## Choice of biaxial strain in the (001) plane for a target minimum direct gap in Ga2AsP (Pmn2_1)

Task: find the biaxial strain in the (001) plane that brings the minimum direct gap of Ga2AsP (Pmn2_1) to 0.824 eV (tolerance 0.020 eV). Method: PBEsol+D3, program: SIESTA. Before these calculations, the structures were relaxed with r2SCAN. Only the following settings are available for calculation: -2, -1, 0, +1 and +2 %.

Starting at 0 % gives 1.076 eV. Too high, direction unknown. Second run at +1 %: 0.980 eV. Fitting a straight line to the last two runs gives roughly +2.6 %. The closest setting is +2 %, where the value is 0.820 eV. The tolerance is met, so no further run is needed.

For reference, the runs are tabulated here in the order in which they were carried out.

```
strain (%)  minimum direct gap (eV)
0                             1.076
1                             0.980
2                             0.820
```